Among 11 films with (0001) faces that contain titanium, one with a density of states near the Fermi level of 1.359 states/eV per atom is sought. The tolerance is 0.030 states/eV per atom. Calculations run one by one with VASP and PBE.

The table below lists one value per candidate. That value is the mean nearest-neighbour distance, taken from earlier calculations.

```
candidate,crystal structure,film,mean nearest-neighbour distance (Å)
Ti2Co(0001),–,"14 Å, Co at the surface",2.55
TiNb(0001),–,"9 Å, Nb at the surface",2.91
TiTa(0001),–,"9 Å, Ta at the surface",2.88
TiAg(0001),–,"9 Å, Ag at the surface",2.82
Ti2O3(0001),R-3c,9.3 Å,1.95
Ti2Ag(0001),–,"14 Å, Ag at the surface",2.83
Ti3Sn(0001),P6_3/mmc,9.5 Å,2.81
TiNb3Mn2(0001),–,"11 Å, Ti at the surface",2.64
Ti(0001),P6/mmm,13.2 Å,2.70
Ti2Nb(0001),–,"14 Å, Nb at the surface",2.88
TiPd3(0001),P6_3/mmc,6.8 Å,2.67
```

This search draws on earlier results for films with (0001) faces that contain titanium. In those, the density of states near the Fermi level was mostly higher when the mean nearest-neighbour distance was larger. The next candidate is chosen accordingly.

1. The search starts with Ti2Co(0001). The result is 1.244 states/eV per atom.
2. A result that is too low calls for a larger mean nearest-neighbour distance. The candidate TiNb3Mn2(0001) has 2.64 Å. It yields 1.188 states/eV per atom.
3. The calculation for TiNb3Mn2(0001) did not bring the target closer. Clearly the mean nearest-neighbour distance does not decide alone. The search continues. A result that is too low calls for a larger mean nearest-neighbour distance. The candidate Ti(0001) has 2.70 Å. It yields 1.345 states/eV per atom.

This result meets the target of 1.359 states/eV per atom. The search ends with this crystal.